### Finding a wanted transverse speed of sound among crystals that contain lutetium

The search covers 12 crystals that contain lutetium. The goal is a transverse speed of sound of 2.45 km/s within 0.08 km/s, calculated for each candidate in turn with PBEsol in VASP.

The table below lists the mean nearest-neighbour distance of each candidate, taken from earlier calculations.

\begin{tabular}{lrr}
\hline
candidate & structure & mean nearest-neighbour distance (Å) \\
\hline
LuScGa2O6 & P-3m1 & 1.98 \\
LuCuS2 & P3m1 & 2.36 \\
LuScInN3 & I4mm & 2.27 \\
LuVHg & I4mm & 2.95 \\
Lu3PbC & Pm-3m & 2.55 \\
LuBi2BrO4 & P4/mmm & 2.39 \\
Lu2ScAlO6 & C2/m & 1.97 \\
LuIn3 & Cu3Au type & 3.20 \\
Lu2ScAlO6 & P4/mmm & 2.01 \\
Lu2InN3 & P-3m1 & 2.34 \\
LuYP2O8 & I-4m2 & 1.67 \\
LuYV2O8 & I-4m2 & 1.80 \\
\hline
\end{tabular}

For crystals that contain lutetium, previous calculations show that mean nearest-neighbour distance and transverse speed of sound mostly move in opposite directions. A larger mean nearest-neighbour distance thus points to a lower transverse speed of sound, and we choose accordingly.

1. You start with LuBi2BrO4, which gives 2.18 km/s.
2. Since the value falls short of the target, LuScInN3 comes next, with a smaller mean nearest-neighbour distance of 2.27 Å. It gives 3.86 km/s.
3. A straight line through the last two results puts the target at a mean nearest-neighbour distance of about 2.37 Å. Of the candidates left, LuCuS2 comes nearest with 2.36 Å, and it gives 2.41 km/s.

That matches the target of 2.45 km/s, and the search ends after three runs.